## Target degree of spin polarisation near the Fermi level in crystals of space group P-3m1: a candidate search

The question is which of 9 crystals of space group P-3m1 has a degree of spin polarisation near the Fermi level of 65 %, within 3 %. The degree of spin polarisation near the Fermi level is calculated for one candidate at a time with r2SCAN in GPAW. The following table lists the previously calculated volume per atom of each candidate.

```
candidate  volume per atom (Å³)
Al3Co                    14.006
MnCdTe2                  26.706
Nb2CrCN2                 10.389
HfCrN2                   10.645
Co5Pd                    11.728
K2IrF6                   14.476
Ti2CrN3                   9.348
Fe3Co2Ni                 11.521
Fe3Co2Pt                 12.526
```

Since earlier results for crystals of space group P-3m1 show that a higher degree of spin polarisation near the Fermi level is mostly found together with a larger volume per atom, the candidates were chosen accordingly.

For HfCrN2, taken as the first candidate, 27 % is obtained.

This is too low, so a crystal with a larger volume per atom is taken next: K2IrF6, with a volume per atom of 14.476 Å³. It gives 100 %.

Taking the last two results as a straight line, the target corresponds to a volume per atom of roughly 12.639 Å³. Fe3Co2Pt (12.526 Å³) is the nearest remaining candidate, and 71 % is obtained for it.

From a straight line through the two most recent results, a volume per atom of about 12.123 Å³ is expected to meet the target. Co5Pd, with 11.728 Å³, is nearest among those left and yields 65 %.

This crystal is thus the one that was sought, found after four runs.